Selection from crystals that contain arsenic by effective hole mass

To find which of 9 crystals that contain arsenic reaches an effective hole mass of 0.67 mₑ within 0.02 mₑ, the effective hole mass is calculated for one candidate after another with mBEEF in VASP. Earlier calculations give the minimum direct gap of each candidate:

```
candidate	structure	minimum direct gap (eV)
TiRhAs	half-Heusler	1.785
Be2GeSnAs4	I-4	1.366
HfRhAs	half-Heusler	0.534
SrCa2As2	P-3m1	2.531
ScPdAs	half-Heusler	0.620
InAsF6	R-3	4.170
ZrRhAs	half-Heusler	1.498
NaLi2As	Heusler	2.710
CdSiAs2	I-42d	1.173
```

Among crystals that contain arsenic, a larger minimum direct gap mostly goes with a larger effective hole mass, according to earlier results. The search uses this.

First calculated: CdSiAs2, at 0.18 mₑ.

Too low. The next choice is ZrRhAs, whose minimum direct gap is larger at 1.498 eV. It yields 0.34 mₑ.

Joining the last two results by a straight line, the target corresponds to a minimum direct gap near 2.168 eV. Next is SrCa2As2, at 2.531 eV, giving 0.68 mₑ.

This is the crystal sought, and the search ends.